### A crystal with the wanted maximum zone-centre phonon frequency without LO shift among crystals of four elements

Question: which of 12 crystals of four elements reaches a maximum zone-centre phonon frequency without LO shift of 364.1 cm⁻¹, to within 20.0 cm⁻¹? Candidates are run one after another with MACE-MPA-0 in MACE 0.3.16.

The volume per atom of every candidate is already known from earlier calculations:

```
candidate	structure	volume per atom (Å³)
ZrHfCN	P2_1/m	12.3
TaFePb2O6	Pmm2	13.6
MnZnAl9Mo	P-6m2	16.0
LuYGa2O6	Imm2	11.3
NaLiTa2S6	R3	21.0
Ba2TaBiO6	Fm-3m	16.5
Ca2YInSe5	Cmc2_1	26.6
KScZr2O6	P4/mmm	14.1
MgZn2Cd2Te5	R3m	33.5
Ba2YNbO6	Fm-3m	15.7
Al3Sb2As3P2	R3m	25.8
InBi2BrO4	P4/mmm	17.4
```

For crystals of four elements, earlier results point to a rule: a larger volume per atom usually means a lower maximum zone-centre phonon frequency without LO shift. That guides the choice of candidates. The search begins with Ca2YInSe5, at 266.8 cm⁻¹. That is too low, so next comes a crystal with a smaller volume per atom: NaLiTa2S6, at 21.0 Å³. It gives 456.0 cm⁻¹. Drawing a straight line through the last two points, the target should sit near a volume per atom of 23.7 Å³. Al3Sb2As3P2 is nearest among those left, with 25.8 Å³, and comes out at 360.8 cm⁻¹. That fits, so the search stops with this crystal.